Determination of the strain along [11-20] under uniaxial stress at which MgZnO2 (R-3m) attains a given maximum zone-centre phonon frequency without LO shift

For MgZnO2 (R-3m), the maximum zone-centre phonon frequency without LO shift depends on the strain along [11-20] under uniaxial stress. The aim is to find the setting that gives 629.74 cm⁻¹ within a tolerance of 0.80 cm⁻¹, and r2SCAN calculations in the unnamed plane-wave code are used for this. Only a limited set of settings is available for the calculations, namely -1.5, 0, +1.5 and +3 %.

A starting value of 625.81 cm⁻¹ is obtained at +3 %. The first run was made at the extreme setting, and the value obtained is too low. Only settings on one side remain, so +1.5 % is taken next. It gives 629.54 cm⁻¹. This is within the tolerance, and the search is ended.